Finding the biaxial strain in the (001) plane that gives La2Ti2O7 (Cmc2_1) the band gap we want

Here is how I looked for the biaxial strain in the (001) plane that brings the band gap of La2Ti2O7 (Cmc2_1) to 3.14 eV, within 0.02 eV. All runs used r2SCAN in the unnamed plane-wave code. Only 0, +1, +2 and +3 % are available as settings for these runs.

I started at 0 %, which gave 3.28 eV. After the first result came back too high at an end of the range, the search could only go one way. +1 % was next in line and returned 3.15 eV. With that, the target of 3.14 eV is met within the tolerance, and the search is done.